Finding the biaxial strain in the (001) plane that gives CsPbF3 (cubic perovskite) the wanted minimum direct gap

I need the biaxial strain in the (001) plane at which CsPbF3 (cubic perovskite) has a minimum direct gap of 2.72 eV, with a tolerance of 0.01 eV. To find it I ran PBE calculations in Elk 10.4.9 at several settings. Only the following settings can be run: -2, -1, 0, +1 and +2 %.

A first calculation at +2 % yields 3.01 eV. The first run was at the end of the setting range, and its value was too high. With only one direction left, I moved to +1 %, which gave 2.98 eV. That step went the right way but not far enough, so I moved on to 0 %. It gives 2.95 eV. The direction was right, but the step was too short. The next run is at -2 %, with 2.72 eV. This is close enough to the target of 2.72 eV, and the search ends after four runs.